At which biaxial strain in the (010) plane does AlAgO2 (Pna2_1) have a volume per atom of 12.285 Å³, to within 0.030 Å³? Calculations with PBEsol in VASP 6.6.1 are used to answer this. At present, the calculations can be carried out at -2.4, -1.2, 0, +1.2 and +2.4 % only.

A first run at 0 % comes out at 12.558 Å³.

So far the result is too high. It is known that stretching a crystal usually gives it more volume. Following this, the search moves to -2.4 % and obtains 12.299 Å³. That is close enough to 12.285 Å³, and the search stops after two runs.